Calculations with PET-OMAD-S in UPET were run one candidate at a time to find which of 11 crystals that contain sodium had a shear modulus of 25 GPa, within 1 GPa.

The table below gives the volume per atom for each candidate, taken from calculations made earlier.

| candidate | structure | volume per atom (Å³) |
|---|---|---|
| NaReO4 | I4_1/a | 13.98 |
| Na2Mg3Te4 | P-43m | 33.39 |
| NaZn3 | Cu3Au type | 16.75 |
| K3NaH4 | Pm-3m | 20.19 |
| NaAuPb | Fmmm | 24.18 |
| NaSnAs | P6_3mc | 26.84 |
| NaSbTe2 | R-3m | 31.11 |
| NaLiS | P4/nmm | 17.25 |
| NaSb3O9 | P6/mmm | 14.43 |
| NaLi2Y3S6 | C2/m | 20.50 |
| CsNa3I4 | Pm-3m | 41.23 |

We used a trend seen in earlier results for crystals that contain sodium: a larger volume per atom mostly went with a lower shear modulus.

We started with K3NaH4, which gave 12 GPa. Since the value was too low, the next candidate had a smaller volume per atom. This was NaSb3O9, with a volume per atom of 14.43 Å³, and it gave 61 GPa. A linear estimate based on the last two results gave a volume per atom of about 18.66 Å³. NaLiS, with 17.25 Å³, came nearest of the candidates left and gave 25 GPa. That result matched 25 GPa within the tolerance, so the search stopped after three runs.